### Finding a crystal with a given density among crystals that contain selenium

Of 14 crystals that contain selenium, which reaches a density of 4.286 g/cm³ (tolerance 0.100 g/cm³)? Each candidate is calculated in turn with rVV10 in the unnamed code. Known in advance for all candidates: the mean atomic mass.

```
candidate,structure,mean atomic mass (u)
PtWSe4,P3m1,116
MoSeS,R3m,69
Ge3Se2S4,P-3m1,56
ScSiSe3,P-31m,62
GePbSe2,R3m,109
NbReTeSe3,P3m1,107
Ga2Se5,C2/m,76
Ge4TeSeS2,Pm,70
GaGe2SbTe2Se3,P3m1,92
WMo3Se6S2,P3m1,84
Ti2WSe6,C2/m,84
GeSb2Se4,R3m,90
TaSe5,Cmcm,96
TiTaTe2Se2,P-6m2,107
```

Earlier results for crystals that contain selenium show that a higher mean atomic mass mostly goes with a higher density. This guides the choice of the next candidate.

First candidate: WMo3Se6S2, with a density of 6.778 g/cm³. The result is too high. The next candidate is Ge3Se2S4, with a lower mean atomic mass of 56 u. It gives 4.326 g/cm³. The target was 4.286 g/cm³, and this crystal meets it. Search stopped after two runs.